We sought, among 9 crystals of space group C222, a crystal with a formation energy of -3.1731 eV/atom to within 0.0300 eV/atom. Candidates were calculated one after another with MACE-MPA-0 using MACE 0.3.16. As a starting point, the table below lists the volume per atom of each candidate as obtained in earlier calculations.

```
candidate    volume per atom (Å³)
AgSn8Sb                     27.96
Hf2CoPd3Si4                 15.05
CuSn8Sb                     27.02
Ta4Al11Rh                   15.38
Ga3Sb2P                     26.44
Al4Cu2W3                    14.50
AuSn8Sb                     27.86
Zr2TiNbO8                   13.78
NiSn8Sb                     26.23
```

Earlier results establish a tendency within crystals of space group C222: those with a larger volume per atom mostly have a higher formation energy. The candidates were chosen with this in mind.

The first candidate, Al4Cu2W3, gives a formation energy of 0.1804 eV/atom. With the value above the target, the search moved to Zr2TiNbO8, a crystal with a smaller volume per atom (13.78 Å³), which gives -3.1780 eV/atom. With the tolerance met, this crystal is identified as the one sought.